Finding the biaxial strain in its plane at which GeS (single layer) reaches a target minimum direct gap

Calculations with r2SCAN in GPAW are used to determine the biaxial strain in its plane at which the minimum direct gap of GeS (single layer) equals 2.125 eV, within a tolerance of 0.020 eV. Each run must use one of the following settings: -2.4, -1.2, 0, +1.2 and +2.4 %.

We begin at 0 % and obtain 2.014 eV.

The value is below the target, and one run alone does not indicate the direction of change. A second run at +1.2 % gives 2.117 eV. The result falls within the tolerance, and the search stops after two runs.